Setting the volume per atom of CdS (zinc blende) through control of strain along [001] under uniaxial stress

For CdS (zinc blende), the strain along [001] under uniaxial stress is sought at which the volume per atom comes to 24.906 Å³, with a tolerance of 0.010 Å³. Each run uses PBEsol as implemented in VASP 6.6.1. The available runs are restricted to the settings -3, -1.5, 0, +1.5 and +3 %.

The first run, at 0 %, gives 24.805 Å³.

It is known that stretching a crystal usually gives it more volume. With the present value too low, the appropriate next setting is +1.5 %, and it gives 24.858 Å³.

From the last two runs, a linear estimate puts the target at approximately +2.9 %. The next run is therefore at +3 %, the nearest setting available, and gives 24.907 Å³.

The result agrees with the target of 24.906 Å³ within the tolerance, so no further run is needed.